Calculations at the PBE level in SIESTA were used to locate the strain along [110] under uniaxial stress at which BaF2 (fluorite) attains a density of 4.885 g/cm³, to within 0.004 g/cm³. Runs can be carried out only at -1.5, 0, +1.5 and +3 %, with no intermediate settings.

We began at +1.5 %, which yields 4.860 g/cm³. With the current value too low, the choice of the next setting follows from the fact that stretching a crystal usually lowers its density. Accordingly, 0 % is calculated next and yields 4.884 g/cm³. This value is within the tolerance, so the search ends after two runs.